**Search for a target formation energy in a set of crystals that contain aluminium**

The aim is to find, among 11 crystals that contain aluminium, a crystal whose formation energy is -3.54 eV/atom to within 0.20 eV/atom. Candidates are calculated one after another using r2SCAN in VASP.

The table below lists the volume per atom of each candidate, taken from previous calculations.

```
candidate            structure  volume per atom (Å³)
AlGa2SbAs2                  Cm                  24.8
AlPbAsSe                P4/mmm                  23.9
Al5Cd3                    P2/m                  18.8
YSc3AlN5                    Cm                  11.6
AlPO4                   C222_1                  14.7
YAlO3         cubic perovskite                  10.0
LuAlO3                    Imma                   9.9
YAl3                Cu3Au type                  19.1
ScAl2Ga2InN6                Cm                  12.2
Al2GaB3Sb6                P3m1                  23.6
MgAlMo4                   C2/m                  16.1
```

For crystals that contain aluminium, previous results indicate that the formation energy is mostly higher where the volume per atom is larger. The choice of candidates is guided accordingly.

Al2GaB3Sb6 is calculated first. Its formation energy is 0.24 eV/atom.

The result is too high, so a crystal with a smaller volume per atom is taken next: LuAlO3, with a volume per atom of 9.9 Å³. It gives -3.61 eV/atom.

This crystal therefore meets the requirement, and the search concludes after two runs.